## Finding the pressure that gives Sn2Te6C (C222) a wanted density

We want to find the pressure at which Sn2Te6C (C222) attains a density of 4.63 g/cm³, to within 0.03 g/cm³. This is done with a series of calculations using PBE in the unnamed code. Runs can be made at 0, 1, 2 and 3 GPa, but not at values in between or beyond these.

At 1 GPa, the initial run gives a value of 4.41 g/cm³.

The result up to this point is too low. It is known that pressure raises the density, so the setting has to be shifted accordingly, and with 2 GPa the calculation gives 4.61 g/cm³.

The result is close enough to the target value of 4.63 g/cm³ to fall within the tolerance, and the search is complete after two runs.